This search targets a uniaxial stress of 0.8 GPa, within 0.1 GPa, for GaIn3Te2Se2 (F222). The variable is the strain along [001] under uniaxial stress, and WC calculations in SIESTA supply each value. Runs are available at -2, -1, +1 and +2 % and at no other settings.

We begin at +1 % and obtain 0.4 GPa. The current result is too low, and more stretching needs more tensile stress. The next run therefore uses +2 % and yields 0.8 GPa. The value now falls within the tolerance, which ends the search after two runs.